Which of 10 crystals of four elements has a formation energy of -0.47 eV/atom, within 0.10 eV/atom? The formation energy is calculated for one candidate at a time with SevenNet-0+D3(BJ) in SevenNet.

The known mean atomic masses of the candidates are as follows.

| candidate | structure | mean atomic mass (u) |
|---|---|---|
| Sc2ZnSiO6 | P2_1/c | 28 |
| Sr2TaAlO6 | Fm-3m | 48 |
| Ga3InTe2Se2 | P3m1 | 92 |
| Bi4Sb2Te5Se | P3m1 | 150 |
| Ca2ScNbO6 | P4/mmm | 31 |
| BaTaNO2 | P4mm | 73 |
| NaLiTa2O6 | R3 | 49 |
| BaMgTe2O7 | Ama2 | 48 |
| AlInCdO4 | R3m | 45 |
| SrTaNO2 | P4mm | 63 |

The choice is guided by earlier results for crystals of four elements, in which a higher mean atomic mass is mostly accompanied by a higher formation energy.

For Sc2ZnSiO6, the first candidate, the formation energy comes out at -2.92 eV/atom. The value lies below the target, so Bi4Sb2Te5Se, whose mean atomic mass of 150 u is higher, is calculated next, giving -0.22 eV/atom. The value lies above the target, so Ga3InTe2Se2, whose mean atomic mass of 92 u is lower, is calculated next, giving -0.41 eV/atom. The crystal sought is Ga3InTe2Se2: its value of -0.41 eV/atom meets the target of -0.47 eV/atom, reached after three runs.